## Finding the strain along [001] under uniaxial stress that gives AlPtMo6 (Pm-3) a wanted transverse strain

At which strain along [001] under uniaxial stress does the transverse strain of AlPtMo6 (Pm-3) reach -0.228 %, within 0.040 %? This is answered with PBEsol calculations in VASP. The calculations are limited to -2, -1, +1 and +2 %, and no other settings are possible.

Run 1 is at -1 %. It gives 0.221 %. So far the result is too high. From physics we know that a crystal that is stretched in one direction usually shrinks across it. Following that, the next run is at +2 %, which gives -0.420 %.

A linear estimate through the two latest runs points to about +1.1 %. Taking the nearest setting, +1 %, we obtain -0.214 %. That is close enough to the target -0.228 %, and the search ends after three runs.